For HfTi2Nb3C5N (Cm), the shear strain between [001] and [010] is varied until the mean nearest-neighbour distance reaches 2.171 Å, within 0.002 Å. Each value comes from r2SCAN in the unnamed plane-wave code. Runs are only possible at the settings 0, +2.25, +4.5 and +6.75 %.

The search begins at 0 %, with a result of 2.177 Å.

+2.25 % is tried next and gives 2.171 Å. It was the only direction left, because the first run used an extreme setting and its value was too high.

The result lies within the tolerance, and the search ends after two runs.